# Surface energy of HfPdSi (Pnma) as a function of thickness of a film with (001) faces

At which thickness of a film with (001) faces does the surface energy of HfPdSi (Pnma) reach 2.298 J/m², within 0.009 J/m²? We answer this with calculations using PBE in GPAW. The available settings are 3.8, 7.6, 11.4 and 15.2 Å. Values between them cannot be run.

We start at 15.2 Å. The result is 2.328 J/m².

The result of the first run, made at the edge of the range of settings, was above the target. This leaves settings on one side only. Of these, 7.6 Å is run next, with the result 2.299 J/m².

This is within the tolerance, so the search ends.